Worked exercise: using SevenNet-0 in SevenNet 0.13.0, determine the pressure for which the mean nearest-neighbour distance of ScInN2 (P4/mmm) equals 2.2889 Å to within 0.0010 Å. Only the settings 0, 1.5, 3 and 4.5 GPa can be computed. Intermediate values are not available.

The opening run is made at 0 GPa, and it returns 2.3043 Å. As the current value is too high and pressure usually brings the atoms closer together, the search moves to 1.5 GPa. This gives 2.2978 Å. Drawing a straight line through the two most recent results, we expect the target near 3.6 GPa. We therefore run at 3 GPa, the closest setting to hand, and obtain 2.2916 Å. Not far enough yet, although the direction is right. A run further on, at 4.5 GPa, returns 2.2855 Å. No available setting meets the tolerance. The target, 2.2889 Å, falls between the results at the neighbouring settings 3 GPa and 4.5 GPa, and the nearer of them is 3 GPa, giving 2.2916 Å. Interpolating linearly between the two, we would reach the target at roughly 3.7 GPa.